The search here runs through 10 crystals that contain scandium, looking for a density of 3.69 g/cm³ within 0.10 g/cm³. Each candidate is calculated in turn with PET-MAD-S 1.6, using UPET. Known values of mean atomic mass for all candidates are collected below.

| candidate | mean atomic mass (u) |
|---|---|
| Sc2AlGaIn2N6 (Pm) | 42 |
| ScGa2InN4 (P3m1) | 44 |
| ScHfN2 (R-3m) | 63 |
| NaSc2AgTe4 (P4/mmm) | 91 |
| ScGaGeS4 (I-4m2) | 45 |
| Sc2PBr3 (P4/mmm) | 60 |
| Sc2BN3 (I4/mmm) | 24 |
| MgSc2S4 (spinel) | 35 |
| Sc3BN4 (Pm) | 25 |
| Lu2Sc2AsP3 (I4/mmm) | 76 |

Previous results offer a hint for crystals that contain scandium: where the mean atomic mass is higher, the density is mostly higher too. Starting with ScGaGeS4, the calculation gives 3.83 g/cm³. Above the target, then. Next in line is ScGa2InN4, chosen for its lower mean atomic mass of 44 u, and it gives 5.60 g/cm³. Here ScGa2InN4 goes the wrong way, which shows that mean atomic mass is not the whole story. The search continues. Since the value is above the target, Sc2BN3 follows, its mean atomic mass of 24 u being lower. It returns 3.67 g/cm³. That matches the target of 3.69 g/cm³, so this crystal is the one sought.